### Which biaxial strain in the (0001) plane gives NaNbO3 (R3m) the mean nearest-neighbour distance I wanted

Here the goal is a mean nearest-neighbour distance of 2.0146 Å for NaNbO3 (R3m), to within 0.0006 Å, by adjusting the biaxial strain in the (0001) plane. I did the calculations with r2SCAN in the unnamed code. Runs are only possible at -1.5, -0.75, 0, +0.75 and +1.5 %, so I'll stick to those.

First I tried 0 %. That gives 2.0115 Å. The result so far is too low, and stretching a crystal usually moves its atoms apart. That points to +0.75 %, and the run there gave 2.0146 Å. That is within the tolerance, so I stopped there.